**Which of the crystals that contain antimony has the wanted minimum direct gap**

I am looking for a crystal among 10 crystals that contain antimony whose minimum direct gap is 4.72 eV, within 0.20 eV. Each candidate is calculated in turn with HSE06@PBE in GPAW. The structures used here come from earlier relaxations with PBE+D3(BJ).

The mean atomic mass of each candidate is already known and is listed below.

```json
[
  {"candidate": "Bi3SbTe4Se2", "structure": "Pm", "mean atomic mass (u)": 141.7},
  {"candidate": "InSbTeSe2", "structure": "R3m", "mean atomic mass (u)": 104.4},
  {"candidate": "In2Sb2Te3Se3", "structure": "Cm", "mean atomic mass (u)": 109.3},
  {"candidate": "Al2B4SbN5", "structure": "Amm2", "mean atomic mass (u)": 24.1},
  {"candidate": "Si3Sb2O9", "structure": "P6_3/m", "mean atomic mass (u)": 33.7},
  {"candidate": "Sb4Se3S3", "structure": "Pmc2_1", "mean atomic mass (u)": 82.0},
  {"candidate": "Bi3SbTe5Se", "structure": "Cm", "mean atomic mass (u)": 146.6},
  {"candidate": "AlB5Sb3N3", "structure": "C2", "mean atomic mass (u)": 40.7},
  {"candidate": "SrSbSe3", "structure": "R-3", "mean atomic mass (u)": 89.3},
  {"candidate": "Sb2AsI2Cl", "structure": "Pmc2_1", "mean atomic mass (u)": 101.3}
]
```

Earlier results for crystals that contain antimony show that those with a higher mean atomic mass mostly have a smaller minimum direct gap. This guides the choice of the next candidate.

Sb4Se3S3 is calculated first and gives 1.41 eV.

Since the value is too low, a lower mean atomic mass is needed. Si3Sb2O9 has 33.7 u and gives 5.66 eV.

A straight line through the last two results puts the target at a mean atomic mass of about 44.4 u. Of those left, AlB5Sb3N3 comes nearest (40.7 u). It gives 1.45 eV.

Summary after three runs: the search found no crystal. With 4.72 eV as the target, the search rule and the results in hand place the wanted mean atomic mass between 33.7 u and 40.7 u, and no remaining candidate has a value there. The closest result was 5.66 eV, for Si3Sb2O9.